### NiCu5Sn2 (Pmm2): finding the strain along [010] under uniaxial stress that gives a chosen transverse strain

I looked for the strain along [010] under uniaxial stress at which NiCu5Sn2 (Pmm2) has a transverse strain of 0.28 %, allowing 0.06 % either way, and used SevenNet-0 in SevenNet 0.13.0 for every run. The available settings are -1.6, -0.8, +0.8 and +1.6 %. No runs are possible between or beyond these values.

The first run, at +1.6 %, gave -0.62 %.
The value so far is too low. Since a crystal that is stretched in one direction usually shrinks across it, I moved to -0.8 %, which gave 0.31 %.
Since this lies within the tolerance, no further runs were needed. The search took two runs in total.
Between the runs, an interpolation puts the exact value of 0.28 % at about -0.723 %.